Finding the biaxial strain in the (001) plane that gives FeCo4Pt3 (I4/mmm) a chosen volume per atom

The aim here is to find the biaxial strain in the (001) plane that gives FeCo4Pt3 (I4/mmm) a volume per atom of 13.25 Å³ within 0.01 Å³. All calculations were done with PBE in the unnamed plane-wave code. Only 0, +1, +2 and +3 % can be used as settings.

The first run, at 0 %, gives 13.05 Å³.

At this point the result was too low. It is known that stretching a crystal usually gives it more volume, so the next run used +2 % and gave 13.25 Å³.

This falls within the tolerance, which ends the search after two runs.